The question is at which pressure the lattice parameter c of Ce3ZrO8 (C2/m) reaches 6.4666 Å, within 0.0090 Å. I answered it with PBEsol calculations in VASP. The set of possible settings is fixed: 0, 5, 10 and 20 GPa.

Starting at 20 GPa, the result is 6.3384 Å. So far the value is too low. The next setting follows from the fact that pressure usually shortens the lattice parameters, which points to 5 GPa. Its result is 6.4629 Å. That meets the target within the tolerance, and the search ends there.